Which of 11 crystals of space group R-3 has a volume per atom of 10.5 Å³, within 0.8 Å³? Calculations with PBEsol in VASP are run for one candidate at a time. The candidates and their known mean atomic masses are listed below.

| candidate | mean atomic mass (u) |
|---|---|
| Ni6CuS16 | 40.4 |
| Si | 28.1 |
| GeSnH6 | 24.7 |
| Mo3Te4 | 114.0 |
| ScGaCl6 | 40.9 |
| S | 32.1 |
| TiSbO3 | 43.5 |
| SrSiH6 | 15.2 |
| RbZnBr3 | 78.1 |
| BaTeH6 | 33.9 |
| LaYF6 | 42.7 |

Earlier work on crystals of space group R-3 links the mean atomic mass to the volume per atom. Where the mean atomic mass is higher, the volume per atom is mostly larger as well. This guides the selection.

First, ScGaCl6 is examined. Its volume per atom is 29.8 Å³. This result is too high. A crystal with a lower mean atomic mass is taken next. This is GeSnH6, with a mean atomic mass of 24.7 u, and it gives 13.0 Å³. Too high a value calls for a lower mean atomic mass. The candidate SrSiH6, with 15.2 u, is calculated next and gives 9.2 Å³. The search ends without a match. The results so far and the rule that guided the search put the mean atomic mass of the wanted crystal between 15.2 u and 24.7 u. None of the untried candidates falls in that range. The closest result was that of SrSiH6, at 9.2 Å³.